Biaxial strain in the (010) plane as a means of setting the band gap of CdHg3O4 (Pm)

Calculations with HSE06+D3(BJ) in the unnamed code are used to locate the biaxial strain in the (010) plane at which the band gap of CdHg3O4 (Pm) reaches 1.36 eV to within 0.01 eV. Runs are limited to -2, -1, 0, +1 and +2 %, and no intermediate settings are available.

Starting at 0 %, we obtain 1.50 eV. Because this is above the target and one run cannot show the trend, a second run at -2 % is needed. It yields 1.62 eV. Drawing a straight line through the two most recent points gives about +2.3 % for the target. The closest setting we can use is +2 %, and it yields 1.35 eV. This value, 1.35 eV at +2 %, meets the target of 1.36 eV, so three runs were sufficient.